Finding a crystal with a set change in volume per atom among point defects in crystals that contain tellurium

Of 8 point defects in crystals that contain tellurium, we looked for one with a change in volume per atom of -1.659 % to within 0.080 %, calculating the change in volume per atom with BEEF-vdW in VASP for one candidate at a time. The table below lists the distance to the site's neighbours of each candidate from earlier calculations.

\begin{tabular}{lrrr}
\hline
candidate & crystal structure & defect & mean distance to neighbours (Å) \\
\hline
Zr3Te2 & I4/mmm & Se-doped, cell of 25 atoms & 2.7982 \\
PdTe & NiAs type & S-doped, cell of 32 atoms & 2.7450 \\
HfTe2 & CdI2 type & Sc-doped, cell of 27 atoms & 2.9343 \\
Hf3Te2 & I4/mmm & I-doped, cell of 25 atoms & 3.0403 \\
SiTe2 & CdI2 type & 5.56\% Au & 2.8183 \\
ScTe & NiAs type & In-doped, cell of 36 atoms & 3.1463 \\
ZnTe & zinc blende & C-doped, cell of 32 atoms & 2.4797 \\
As2Te3 & C2/m & 16.7\% Bi & 2.9535 \\
\hline
\end{tabular}

Among point defects in crystals that contain tellurium, earlier results had shown that the change in volume per atom was mostly larger where the distance to the site's neighbours was larger. We used this to pick candidates.

1. For the first candidate, In-doped ScTe, the change in volume per atom came out as 2.232 %.
2. Too high: the next choice was S-doped PdTe, whose distance to the site's neighbours was smaller at 2.7450 Å. The result was -1.495 %.
3. This was too high, so the next candidate had a smaller distance to the site's neighbours: C-doped ZnTe, at 2.4797 Å. It gave -1.655 %.

This was the crystal being looked for, and the search ended there.